The task is to find the biaxial strain in the (110) plane at which GdN (rock salt) has a density of 9.255 g/cm³. A deviation of 0.010 g/cm³ is allowed. Each run uses PBE in VASP 6.6.1. The calculations can be done only at -1, -0.5, 0, +0.5 and +1 %.

We start at 0 %. The result is 9.186 g/cm³. The last result was too low. The next step follows from the fact that stretching a crystal usually lowers its density. We therefore try -1 %. The run gives 9.318 g/cm³. By a straight line through the last two points, the target lies at about -0.52 %. We run at -0.5 %, the nearest setting. This gives 9.251 g/cm³. This result matches 9.255 g/cm³ within the tolerance. So the search is complete.